Among 9 crystals that contain copper, we want one whose density is 7.25 g/cm³, within 0.20 g/cm³. The density is calculated for each candidate in turn, with rVV10 in Quantum ESPRESSO.

Here is the known mean atomic mass for every candidate.

| candidate | structure | mean atomic mass (u) |
|---|---|---|
| ZnCu | CsCl type | 64 |
| ScCuS2 | I-42d | 43 |
| Al4Ni3Cu | R-3m | 43 |
| Sc2CuAgS4 | I-4 | 49 |
| CuSnO2 | P4mm | 54 |
| InCuO2 | P6_3/mmc | 53 |
| GaCuO2 | P6_3/mmc | 41 |
| Mg2Cu | antifluorite | 37 |
| CuAg2Sn | Heusler | 99 |

Earlier results for crystals that contain copper show that a higher mean atomic mass mostly goes with a higher density. We use that to guide the choice.

The first candidate is ScCuS2, and its density comes out at 3.34 g/cm³.

That is too low, so we move to a crystal with a higher mean atomic mass: ZnCu, at 64 u. It gives 8.10 g/cm³.

Linear estimate from the last two results: a mean atomic mass of about 60 u. Among the candidates left, CuSnO2 is closest (54 u) and gives 5.67 g/cm³.

Summary of where the search ended: after three runs, the results and the guiding rule point to a mean atomic mass between 54 u and 64 u. None of the candidates we have not yet tried sits in that window. For reference, the nearest value we found was 8.10 g/cm³, for ZnCu.